To find a crystal among 9 crystals that contain indium with a band gap of 0.61 eV (within 0.05 eV), candidates were calculated one after another at the HSE06+D3(BJ) level using VASP. The crystal structures used in these calculations had previously been relaxed at the PBEsol level. For every candidate, the mean atomic mass was available beforehand and is given below.

```
candidate      structure  mean atomic mass (u)
AlIn4As3P2            C2                 77.30
InSb            wurtzite                118.29
Al2GaIn3As3P3         Cm                 65.49
AlInCu2Te4           I-4                 97.41
GaIn3AsP3           Amm2                 72.75
Ga3InSb4           P-43m                101.38
GaIn3P4             P3m1                 67.26
GaInCu2O4          P-3m1                 46.95
AlInCu2O4           P2/m                 41.61
```

The choice among the candidates is guided by earlier results for crystals that contain indium, in which a higher mean atomic mass mostly came with a smaller band gap.

Calculated first, Al2GaIn3As3P3 has a band gap of 1.85 eV. Being too high, this led us to a candidate with a higher mean atomic mass, namely InSb (118.29 u), for which the calculation gives 0.45 eV. The value lies below the target, and the next candidate, Ga3InSb4, has a lower mean atomic mass of 101.38 u. It yields 0.64 eV. With 0.64 eV, Ga3InSb4 meets the target of 0.61 eV, after three runs.